The question was at which strain along the line at right angles to a shortest lattice vector under uniaxial stress the band gap of MoS2 (single layer) reaches 1.537 eV, within 0.006 eV. It was answered by calculations with PBE in Quantum ESPRESSO. Calculations are restricted to the settings 0, +0.5, +1 and +1.5 %, and no others can be run.

At 0 %, the first run gave 1.664 eV. Since the first run already used an extreme setting and its value came out too high, the search could only continue in one direction. The next run was made at +1 %, which gave 1.576 eV. A straight line through the last two runs reaches the target at about +1.44 %. The nearest available setting, +1.5 %, was run next and gave 1.534 eV. The tolerance is met by this value, so the search was concluded.